# Which of the crystals that contain hafnium has the band gap we are after?

Which of 14 crystals that contain hafnium has a band gap of 2.679 eV, within 0.200 eV? We calculate the band gap with r2SCAN+rVV10 in VASP 6.6.1, one candidate at a time. The crystal structures had been relaxed with PBEsol before these calculations.

The table below lists the mean atomic mass of each candidate, which is already known.

| candidate | structure | mean atomic mass (u) |
|---|---|---|
| HfSnS4 | P-4m2 | 70.91 |
| Mg2HfO4 | Imma | 41.59 |
| HfSnO4 | R-3m | 60.20 |
| HfPbO3 | Pnma | 86.74 |
| ZrHf3C4 | Pm-3m | 84.34 |
| HfIn2SiO7 | Cm | 49.84 |
| SrHfPt2Bi2 | R3m | 179.04 |
| Hf2TiCN2 | P-3m1 | 74.15 |
| HfSnO4 | P2_1/m | 60.20 |
| HfSi2N4 | R3m | 41.53 |
| HfTiO4 | I4_1/amd | 48.39 |
| Mg2HfTiO6 | Fm-3m | 37.10 |
| ZrHfO4 | R-3m | 55.62 |
| HfSi3O8 | Immm | 32.56 |

Earlier results tell us something useful here: among crystals that contain hafnium, the band gap is mostly smaller when the mean atomic mass is higher. The choice of candidates follows this trend.

For HfSi3O8, our first candidate, the calculation gives 4.255 eV. That is too high, so the next candidate should have a higher mean atomic mass: HfSnO4 (R-3m), with 60.20 u. It gives 2.875 eV. That is close enough to the target of 2.679 eV, so the search ends with this crystal after two runs.